For Ta2O5 (Cmmm) I wanted the biaxial strain in the (001) plane at which the in-plane stress reaches −8.30 GPa, within 2.00 GPa. I searched for it with PBE calculations in CP2K. The available settings are -3, -1.5, +1.5 and +3 %. No runs are possible between or beyond these values.

My first run was at +1.5 %. It gave 7.70 GPa. The value so far is too high. Since more stretching needs more tensile stress, I moved to −1.5 %, which gave −9.19 GPa. Since this lies within the tolerance, no further runs were needed. The search took two runs in total. Between the runs, an interpolation puts the exact value of −8.30 GPa at about −1.34 %.